This search concerns 13 crystals of space group P4/mmm that contain oxygen, of which one with a shear modulus within 3.0 GPa of 87.2 GPa is to be found. Each candidate is evaluated separately in MACE with MACE-MPA-0. Earlier calculations provide the formation energy for every candidate, as shown below.

| candidate | formation energy (eV/atom) |
|---|---|
| CaEuTi2O6 | −3.2599 |
| ZrSnPb2O6 | −2.0233 |
| LaYAl2O6 | −3.3968 |
| TiCdSO2 | −1.8036 |
| TiAl2PbO6 | −2.3080 |
| CuPbO2 | −0.8598 |
| Ba2TaInO6 | −2.7613 |
| RbK2AuO | −0.7779 |
| Ba3Zr2TaO9 | −3.2604 |
| LiSn2BiO6 | −1.5326 |
| Ba2TaNbO6 | −2.9626 |
| BaSr2Ge3O9 | −2.2988 |
| BaCaHf2O6 | −3.4615 |

For crystals of space group P4/mmm that contain oxygen, earlier results indicate that the shear modulus is mostly lower where the formation energy is higher. The candidates are chosen on this basis.

Starting with CuPbO2, a value of 37.2 GPa was obtained. As the last result is too low, TiAl2PbO6, with a lower formation energy (−2.3080 eV/atom), was calculated next and gave 84.6 GPa. The result lies within the tolerance, and the crystal is taken as the one that was looked for.